Find the biaxial strain in the (010) plane for which the volume per atom of Zn2Sn2AsP3 (C2) equals 23.976 Å³, within 0.040 Å³. The calculations use PBE and run in CP2K 2026.2. The runs can be done at -1, 0, +1 and +2 %. No other settings are possible.

The first run is at +2 %. It gives 24.726 Å³. The value so far is too high. We know that stretching a crystal usually gives it more volume. So the next setting is +1 %, on the side this points to. It gives 24.489 Å³.

By a linear estimate, the target is reached at about -1.2 %. We take -1 %, the nearest setting. The run gives 23.975 Å³. That is within the tolerance, and no further run is needed.